This entry determines the share of Se replaced by S at which CdSe (wurtzite) attains a lattice parameter c of 6.77 Å, within a tolerance of 0.01 Å. The calculations use Stillinger-Weber and were run in LAMMPS 22 Jul 2025. Calculations can be performed only at the following settings: 0, 16.7, 50, 83.3 and 100 %.

At 0 %, the starting point, the result is 6.99 Å. A value that is too high at the extreme setting used first confines the search to one side. Accordingly, the next run is made at 16.7 % and gives 6.94 Å. A straight line through the last two runs reaches the target at about 73 %. The nearest available setting is 83.3 %, which gives 6.78 Å. This value lies within the tolerance, so no further runs are needed.